**In search of the right pressure: the change in volume per atom of Al2InP3 (P3m1)**

Calculations with GFN1-xTB, performed in tblite, are used to locate the pressure at which Al2InP3 (P3m1) has a change in volume per atom of -6.9 %, within 0.3 %. Within this study, a crystal can be computed at 2, 4, 6 and 8 GPa only.

Starting at 4 GPa gives a value of -5.0 %. This is too high, and a single run does not show which way to go, so a second run is made at 8 GPa. It gives -8.9 %. Drawing a straight line through the last two points places the target near 5.9 GPa. The run is made at 6 GPa, the nearest possible setting, and returns -7.0 %. This meets the target within the tolerance, and three runs were needed in all.